The question here is which pressure sets the lattice parameter a of KScHf2O6 (Amm2) to 8.0859 Å, within 0.0060 Å, and we answer it with PBE calculations in VASP 6.6.1. Only the settings 0, 2.5, 5, 7.5 and 10 GPa are open to calculation.

The first run, at 0 GPa, gives 8.1996 Å. The current result is too high. It is known that pressure usually shortens the lattice parameters. The search accordingly steps to 2.5 GPa, where the value becomes 8.1689 Å. The last two runs, joined by a straight line, point to about 9.3 GPa. At 10 GPa, the nearest available setting, the result is 8.0829 Å. With this value inside the tolerance, no further run is needed.

All runs discussed above appear below, listed in the order in which they ran.

```
pressure (GPa),a (Å)
0,8.1996
2.5,8.1689
10,8.0829
```